Which share of Ti replaced by Sc gives the target lattice parameter c for Ti4Si3Ge (Cmmm)

I searched for the share of Ti replaced by Sc that gave Ti4Si3Ge (Cmmm) a lattice parameter c of 3.797 Å within 0.001 Å, calculating each setting with PET-OMAD-S in UPET. Only the settings 0, 6.25, 12.5 and 25 % were available for runs, so I could not check anything in between.

The first run, at 6.25 %, gave 3.791 Å.

This was too low. With only one result I could not tell which way to move, so the second run was at 0 %, giving 3.783 Å.

The last two runs, joined by a straight line, pointed to about 10.9 %. The closest setting I could use was 12.5 %, and it gave 3.795 Å.

The last step had gone the right way but not far enough, so the next run was at 25 %, further on. It gave 3.797 Å.

That matched the target of 3.797 Å within the tolerance, so I stopped.